The task is to pick, from 13 crystals of four elements, a crystal with a formation energy of −2.12 eV/atom within 0.10 eV/atom. We calculate the formation energy with PBEsol in VASP 6.6.1, one candidate at a time. Earlier calculations provide the mean nearest-neighbour distance of each candidate, and we list these values here.

```
candidate          mean nearest-neighbour distance (Å)
AlNiRhRu (F-43m)                                  2.54
Zn4PbTe4Se (R3m)                                  2.62
AlGa3Bi3As (Pmm2)                                 2.65
HfTa5Ge3C3 (P3m1)                                 2.23
LaScIn2O6 (R32)                                   2.09
ZrHfPb2Se6 (Cm)                                   2.59
ZnSiH2O4 (Pm)                                     1.35
HfTa3NbC5 (Cm)                                    2.21
TaNbAl2O8 (P2)                                    1.90
Lu2ScAlO6 (R-3)                                   1.98
K2ZrWSe6 (P4/mmm)                                 2.73
ZrV2PbO6 (Fm-3m)                                  2.05
Mn2Ag2SbAs (P4mm)                                 2.59
```

Earlier results help here. Among crystals of four elements, those whose mean nearest-neighbour distance is larger mostly have a formation energy that is higher, and this guides the choice.

The first candidate is Lu2ScAlO6, and its formation energy comes out as −3.44 eV/atom.

The result is too low. Following the rule of thumb, we pick AlNiRhRu, which has a larger mean nearest-neighbour distance of 2.54 Å, and obtain −0.31 eV/atom.

From a linear estimate based on the last two candidates, a mean nearest-neighbour distance of about 2.22 Å should meet the target. The nearest remaining crystal is HfTa5Ge3C3, with 2.23 Å, and its result is 0.16 eV/atom.

With HfTa5Ge3C3 the result moved away from the target, so the mean nearest-neighbour distance does not account for everything. Since the result is too high, we move to ZrV2PbO6, whose mean nearest-neighbour distance of 2.05 Å is smaller. Its result is −2.09 eV/atom.

This is the crystal that was sought, so the search ends here.